Which of 12 crystals with the rock-salt structure has an elastic constant C12 of 33 GPa, within 3 GPa? We calculate the elastic constant C12 for one candidate at a time, with MACE-MPA-0 in MACE 0.3.16.

The table below lists the mean nearest-neighbour distance of every candidate, taken from earlier calculations.

| candidate | mean nearest-neighbour distance (Å) |
|---|---|
| CaO | 2.4162 |
| YP | 2.8347 |
| InSb | 3.0578 |
| CrC | 2.0087 |
| GeS | 2.7282 |
| ScN | 2.2582 |
| LuS | 2.7017 |
| YN | 2.4577 |
| EuO | 2.5417 |
| YAs | 2.9219 |
| InP | 2.7633 |
| YBi | 3.1748 |

We can use a trend from earlier results: in crystals with the rock-salt structure, a larger mean nearest-neighbour distance usually comes with a lower elastic constant C12.

The calculation for CrC, the first candidate, gives 246 GPa. Too high. We pick a crystal with a larger mean nearest-neighbour distance, YBi (3.1748 Å), and get 17 GPa. Fitting a straight line to the last two points suggests a mean nearest-neighbour distance of about 3.0933 Å. The candidate closest to that is InSb (3.0578 Å): 17 GPa. Too low. We pick a crystal with a smaller mean nearest-neighbour distance, YAs (2.9219 Å), and get 29 GPa. A straight line through the last two results puts the target at a mean nearest-neighbour distance of about 2.8766 Å. Of the crystals left, YP (2.8347 Å) comes nearest, and it gives 32 GPa. So this is the crystal we wanted, found after five runs.